## Screening crystals of four elements for a chosen value of volume per atom

Which of these 10 crystals of four elements has a volume per atom of 8.6 Å³, within 0.7 Å³? I answered this with PET-OMat-S calculations in UPET, one candidate after another. Below are the candidates with their known mean atomic mass.

| candidate | structure | mean atomic mass (u) |
|---|---|---|
| NaVZnO4 | Cmcm | 29.0 |
| ScAl2Ga2N5 | C2/m | 30.8 |
| HfTaCo4Si4 | Cmmm | 70.8 |
| AlMo2Si2N5 | R3m | 34.5 |
| CsGeI2Br | C2 | 107.8 |
| CeCu2SiGe | I4mm | 73.6 |
| FeCo3Ni3Pd | P-4m2 | 64.4 |
| LiNiAgTe2 | C2/m | 85.7 |
| NaBiSeS | R3m | 85.8 |
| Hf2NbIrO8 | Cmm2 | 64.2 |

Among crystals of four elements, a higher mean atomic mass has mostly gone with a larger volume per atom in earlier results, so I let that guide which candidate to try.

I start with HfTaCo4Si4, which gives 13.1 Å³. That is too high, so I take a crystal with a lower mean atomic mass: Hf2NbIrO8, with 64.2 u. It gives 12.2 Å³. Drawing a straight line through the two most recent results, the target corresponds to a mean atomic mass of roughly 37.8 u. Of the candidates left, AlMo2Si2N5 (34.5 u) is nearest, and its result is 9.0 Å³. This crystal meets the target within the tolerance, and I stopped after three runs.